Using mBJ in VASP 6.6.1, we calculate the band gap of 11 crystals that contain magnesium one after another until one reaches 3.23 eV within 0.09 eV. A relaxation with r2SCAN provides the crystal structures used here. Each candidate's mean atomic mass, known in advance, appears in the table below.

```
candidate     structure  mean atomic mass (u)
MgZnO2            I-42d                 30.42
MgAg2HgAs2S6         P1                 65.24
Mg2ZnO3            P3m1                 27.00
MgSiAs2           I-42d                 50.56
MgZnCd2Se4           P1                 78.80
MgZn2O3            Imm2                 33.84
MgZn2O3              Cm                 33.84
MgZnSn2As4         Aem2                 78.35
Mg2SeS            F-43m                 39.91
MgCdWGeO6            R3                 48.92
MgCdGePbO6           R3                 51.25
```

In earlier results for crystals that contain magnesium, the band gap is mostly smaller where the mean atomic mass is higher. This guides which candidate we examine next.

The search begins with MgCdGePbO6, which yields 1.63 eV. This is too low, so we turn to a crystal with a lower mean atomic mass: Mg2ZnO3, with 27.00 u, gives 3.79 eV. Since the result is too high, the next candidate has a higher mean atomic mass. For MgZn2O3 (Imm2) (33.84 u), we obtain 3.28 eV. This crystal meets the requirement, and no further candidates need checking.